We search 11 crystals of two elements for one with a formation energy of -0.69 eV/atom, give or take 0.04 eV/atom, running r2SCAN+rVV10+SOC in the unnamed plane-wave code for one candidate at a time.

The mean atomic mass is already known for every candidate:

| candidate | structure | mean atomic mass (u) |
|---|---|---|
| MoSe2 | P6_3/mmc | 84.6 |
| AgAu3 | Pmm2 | 174.7 |
| MoSe2 | R3m | 84.6 |
| MoTe2 | R3m | 117.0 |
| PbSe | rock salt | 143.1 |
| Au3Pd | Pmm2 | 174.3 |
| MoS2 | P6_3/mmc | 53.4 |
| PbSe | Cmcm | 143.1 |
| SrCl2 | fluorite | 52.8 |
| MoTe2 | P6_3/mmc | 117.0 |
| PtSi | Pnma | 111.6 |

For crystals of two elements, earlier results link a higher mean atomic mass to a higher formation energy in most cases. That guides which candidate comes next.

Starting candidate Au3Pd. Result: -0.07 eV/atom. We need a lower value and turn to PbSe (Cmcm), with a lower mean atomic mass of 143.1 u. It returns -0.54 eV/atom. The result lies above the target. Next is MoTe2 (R3m), whose mean atomic mass is lower (117.0 u), and it yields -0.29 eV/atom. The value for MoTe2 (R3m) drifts away from the target. The mean atomic mass guides the search only in part, and we proceed. Since the value is too high, we try MoSe2 (P6_3/mmc), which has a lower mean atomic mass (84.6 u). Result: -0.75 eV/atom. That is too low, so we move to a crystal with a higher mean atomic mass: PtSi, at 111.6 u. It gives -0.66 eV/atom. This crystal is the one the search looks for, so it stops here.